At which biaxial strain in its plane does the minimum direct gap of WSeS (single layer) come to 1.60 eV, to within 0.03 eV? We answer this question with rSCAN calculations in GPAW. Calculations are available only at the following settings: -1.5, 0, +1.5 and +3 %.

Starting at 0 %, we obtain 1.80 eV. This is too high. With a single run the direction is not yet known, so a second run is made at +1.5 %. It gives 1.61 eV. This agrees with the target within the tolerance, and the search concludes.